## Which biaxial strain in the (0001) plane gives Co8RhIr (P3m1) the in-plane stress we want?

I want the in-plane stress of Co8RhIr (P3m1) to come to -8.45 GPa, within 0.70 GPa, and I search for the biaxial strain in the (0001) plane that achieves this with PBE calculations in VASP 6.6.1. Runs are available at -1.5, -0.75, +0.75 and +1.5 % and at no other setting.

The first calculation is at +1.5 %. It gives 6.60 GPa. With the value too high, I look at what we know: more stretching needs more tensile stress. This points me to +0.75 %, and that run gives 3.48 GPa. According to a linear estimate from the last two runs, about -2.12 % should hit the target. The nearest available choice is -1.5 %. It yields -8.01 GPa. This is within the tolerance of the target, so I stop here after three runs.